### A wanted mean nearest-neighbour distance among crystals of two elements

The search is among 10 crystals of two elements. The target is a mean nearest-neighbour distance of 2.1793 Å, within 0.0200 Å. Calculations are made singly, with PBEsol+D3(BJ) in GPAW 26.7.0. The mean atomic mass of each candidate is available beforehand. It is shown here.

| candidate | mean atomic mass (u) |
|---|---|
| Al3Cu2 (P-3m1) | 41.6 |
| MgS2 (P6_3/mmc) | 29.5 |
| MgAu2 (I4/mmm) | 139.4 |
| LiZn (Fd-3m) | 36.2 |
| CaZn5 (P6/mmm) | 61.2 |
| GaBi (zinc blende) | 139.4 |
| BaHg (CsCl type) | 169.0 |
| GeC (NiAs type) | 42.3 |
| GaAu2 (I4/mmm) | 154.6 |
| CeB6 (Pm-3m) | 29.3 |

Earlier results are available for crystals of two elements. They show that those with a higher mean atomic mass mostly have a larger mean nearest-neighbour distance, and the candidates are chosen accordingly.

1. The first candidate is GaBi. Its mean nearest-neighbour distance comes out as 2.7065 Å.
2. The result is too high. A lower mean atomic mass is therefore sought. GeC is chosen (42.3 u), and it gives 2.1717 Å.

This crystal is accordingly the one looked for, and no further crystals are examined.